I sought, among 8 films with (11-20) faces that contain nitrogen, a crystal with a minimum direct gap of 2.4 eV within 0.1 eV. The minimum direct gap was computed with PBE in CP2K, one candidate at a time.

For each candidate I already have the mean nearest-neighbour distance from previous calculations, which the following table lists.

| candidate | crystal structure | film | mean nearest-neighbour distance (Å) |
|---|---|---|---|
| AlBPN(11-20) | P3m1 | 9.5 Å | 1.726 |
| AlBN2(11-20) | P3m1 | 5.7 Å | 1.550 |
| BN(11-20) | wurtzite | 3.8 Å | 1.465 |
| ScAlN2(11-20) | R3m | 9.8 Å | 1.924 |
| Ga2AsN(11-20) | R3m | 5.4 Å | 2.073 |
| ScInN2(11-20) | R-3m | 6.6 Å | 2.133 |
| In2PN(11-20) | P3m1 | 3.9 Å | 2.192 |
| AlGaAsN(11-20) | P3m1 | 5.3 Å | 2.039 |

For films with (11-20) faces that contain nitrogen, previous results indicate that the minimum direct gap is mostly smaller when the mean nearest-neighbour distance is larger. This tells me which candidate to take next.

1. The search starts with ScAlN2(11-20). Its minimum direct gap is 2.0 eV.
2. Since the value falls short of the target, the next candidate should have a smaller mean nearest-neighbour distance. I chose AlBPN(11-20) (1.726 Å) and obtained 1.7 eV.
3. With AlBPN(11-20) the value went the wrong way, against the expected tendency. Clearly the mean nearest-neighbour distance does not settle the matter alone, and the search goes on. As the value is too low, I went on to BN(11-20), whose mean nearest-neighbour distance of 1.465 Å is smaller. The calculation gives 2.7 eV.
4. On a linear estimate, the target corresponds to a mean nearest-neighbour distance of about 1.543 Å. Among the candidates not yet tried, AlBN2(11-20) is closest with 1.550 Å. Its result is 2.4 eV.

This crystal is the one sought, and four runs were enough to find it.